Which of 13 crystals of three elements has a Young's modulus of 376.67 GPa, within 10.00 GPa? Runs with PBEsol in the unnamed code test one candidate at a time.

For each candidate, earlier calculations provide the volume per atom. These values are listed below.

```
candidate	structure	volume per atom (Å³)
Zr3WSi2	Fmm2	17.4
Ga3P2N	Cmc2_1	16.7
Ca2SiO4	P2_1/c	13.3
Cd3Te2Se	P3m1	32.1
ZrTaV4	Pmma	15.3
Zr2HfN3	Immm	11.7
TaVW2	P4/mmm	15.4
Cu2GeTe3	Imm2	26.2
HgCdTe2	R3m	34.3
Na3VTe4	P-43m	52.8
TiNbN2	P4/nmm	9.9
VMoSi4	C2/m	12.9
NiCu2Sn	Amm2	13.3
```

Guide for the search: in earlier results for crystals of three elements, the Young's modulus is mostly lower where the volume per atom is larger. The search starts with Zr3WSi2. Result: 262.53 GPa. Below the target. Next candidate: TiNbN2, with a smaller volume per atom of 9.9 Å³. Result: 447.92 GPa. A linear estimate places the target near a volume per atom of 12.8 Å³. The next candidate is VMoSi4 (12.9 Å³), the closest of those remaining, with a result of 381.25 GPa. This crystal meets the target. The search is complete.